# Finding the biaxial strain in the (11-20) plane that gives IrRu3 (P-3m1) a chosen mean nearest-neighbour distance

Using PET-OMat-S in UPET 0.3.1, I searched for the biaxial strain in the (11-20) plane at which IrRu3 (P-3m1) has a mean nearest-neighbour distance of 2.6719 Å, within 0.0040 Å. Only the settings -2, -1, 0, +1 and +2 % are open to calculation here.

I started at 0 %, which gives 2.6559 Å. So far the value is too low. Since stretching a crystal usually moves its atoms apart, I moved to +1 %, which gives 2.6717 Å. I accepted this value, since it lies within the tolerance, and made no further runs.